We want to find the biaxial strain in the (001) plane at which NaHO (P2_1/m) has a density of 2.19 g/cm³, give or take 0.01 g/cm³. To do so, we run calculations with PBEsol in the unnamed code. It helps to keep in mind that the calculations cover just -2, -1, 0, +1 and +2 %, and nothing beyond these settings.

Starting at 0 %, the calculation returns 2.13 g/cm³.

The value so far is too low. Since stretching a crystal usually lowers its density, the next setting to try is -2 %, on the side this points to. It gives 2.19 g/cm³.

The value now falls within the accepted range around the target, so the search is complete after two runs.